Candidates among crystals that contain arsenic for a required band gap

A band gap of 2.1 eV, within 0.1 eV, was sought among 11 crystals that contain arsenic by calculating one candidate at a time with mBJ in VASP 6.6.1. The crystal structures had previously been relaxed with r2SCAN. The following table gives the known mean atomic mass of every candidate.

```
candidate	structure	mean atomic mass (u)
Al3GaIn2SbAs5	Cm	73.1
Ga5InSb4As2	Cm	91.7
Ga6As5N	P31m	67.2
In2AgAsTe2	I-4m2	111.3
TaNbAsP	Pm	94.9
In2SbAs	P-4m2	106.6
Ga3AlAs4	P-43m	67.0
Mg3As2	P4_2/nmc	44.6
Al3GaIn2As6	Cm	69.2
Sr2Ca2As2O	I4/mmm	60.2
AlAsS4	I-4	38.4
```

In the search, use was made of the tendency, seen in earlier results for crystals that contain arsenic, of a higher mean atomic mass to go mostly with a smaller band gap.

The search was begun with Ga6As5N, for which 0.6 eV was obtained.

This result is too low, so a candidate with a lower mean atomic mass was taken next: AlAsS4, with a mean atomic mass of 38.4 u. It gave 2.5 eV.

By a linear estimate from the two latest results, the target corresponds to a mean atomic mass of about 44.5 u. The closest remaining candidate, Mg3As2 at 44.6 u, yielded 2.0 eV.

Since the result corresponds to the target of 2.1 eV, this crystal was taken as the one sought.